Target: a mean nearest-neighbour distance of 2.08 Å, with a tolerance of 0.04 Å. Candidates: 15 crystals of three elements. Each is calculated in turn with CHGNet 0.3.0 in the chgnet package.

The table below gives the known mean atomic mass of every candidate.

\begin{tabular}{lrr}
\hline
candidate & structure & mean atomic mass (u) \\
\hline
Si2N2O & Cmc2\_1 & 20.04 \\
NdRh2Si2 & I4/mmm & 81.25 \\
MnPdO2 & P4/mmm & 48.34 \\
Mn3Fe3Ge2 & P-6m2 & 59.70 \\
TaRuO4 & Cmmm & 57.67 \\
Ni4SiGe3 & Pm & 60.09 \\
ZnBeO2 & I-42d & 26.60 \\
PbSb2O6 & P-31m & 60.75 \\
Ga2AsP & P3m1 & 61.34 \\
InAgO3 & R3m & 54.14 \\
GeSn2Te3 & P-3m1 & 115.47 \\
HfVSe4 & P4/mmm & 90.89 \\
HfSiO4 & I4\_1md & 45.10 \\
NbSiC2 & P3m1 & 36.25 \\
TaCrO4 & I4\_1md & 49.49 \\
\hline
\end{tabular}

Among crystals of three elements, a higher mean atomic mass has mostly gone with a larger mean nearest-neighbour distance in earlier results, and this guides which candidate we try. For HfSiO4, the first crystal calculated, the mean nearest-neighbour distance is 1.82 Å. The result is below the target, which points to a crystal with a higher mean atomic mass. For Ga2AsP, with a mean atomic mass of 61.34 u, the value obtained is 2.41 Å. Drawing a straight line through the two latest results gives a mean atomic mass of about 52.26 u. We take InAgO3, at 54.14 u the closest of those left, and get 2.10 Å. The value is within the tolerance, so the search ends with this crystal after three runs.